### Finding among crystals of space group I4/mmm a crystal with a target density

Out of 10 crystals of space group I4/mmm, the aim was to find one with a density of 4.0 g/cm³, allowing 0.2 g/cm³. Candidates were calculated one after another with PBE+D3 in CP2K.

Before any runs were made, the mean atomic mass of every candidate was available, and the table listed it.

<table>
<tr><th>candidate</th><th>mean atomic mass (u)</th></tr>
<tr><td>Sr4P2O</td><td>61.20</td></tr>
<tr><td>Al2Ga</td><td>41.23</td></tr>
<tr><td>CaN2</td><td>22.70</td></tr>
<tr><td>Sn</td><td>118.71</td></tr>
<tr><td>BaAu2Se2</td><td>137.84</td></tr>
<tr><td>Bi2SeO2</td><td>105.79</td></tr>
<tr><td>Ag2Te</td><td>114.45</td></tr>
<tr><td>Ag2Se</td><td>98.24</td></tr>
<tr><td>BaCu2S2</td><td>65.71</td></tr>
<tr><td>Bi2TeO2</td><td>115.51</td></tr>
</table>

The choice was guided by earlier results for crystals of space group I4/mmm: among them, a higher mean atomic mass mostly came with a higher density. A first run was made for BaAu2Se2, giving 9.5 g/cm³. The last value exceeded the target, so Sr4P2O, with its lower mean atomic mass of 61.20 u, was calculated next, giving 3.8 g/cm³. This crystal met the target within the tolerance, and the search ended after two runs.